## Searching crystals of two elements for a given cohesive energy

To find a crystal with a cohesive energy of 6.071 eV/atom, within 0.060 eV/atom, candidates from a set of 9 crystals of two elements are calculated one by one. The calculations use r2SCAN in VASP. Before these calculations, all structures were relaxed with a different method, r2SCAN+D3(BJ).

The following table shows the mean atomic mass of all candidates, known in advance.

| candidate | structure | mean atomic mass (u) |
|---|---|---|
| GeO2 | CdI2 type | 34.9 |
| InSe | R3m | 96.9 |
| SiSe2 | CdI2 type | 62.0 |
| SiS2 | P4_2/nmc | 30.7 |
| CS2 | rutile | 25.4 |
| SiS2 | CdI2 type | 30.7 |
| InS | R3m | 73.4 |
| SiO2 | CdI2 type | 20.0 |
| SO2 | Aea2 | 21.4 |

Among crystals of two elements, earlier results suggest that the cohesive energy mostly falls as the mean atomic mass rises. The search uses this to choose the next candidate.

The search starts with CS2, whose cohesive energy turns out to be 4.205 eV/atom.

The last result is too low, so a crystal with a lower mean atomic mass is next: SiO2, whose mean atomic mass is 20.0 u. It gives 6.108 eV/atom.

This crystal fits the search, and no further candidates are needed.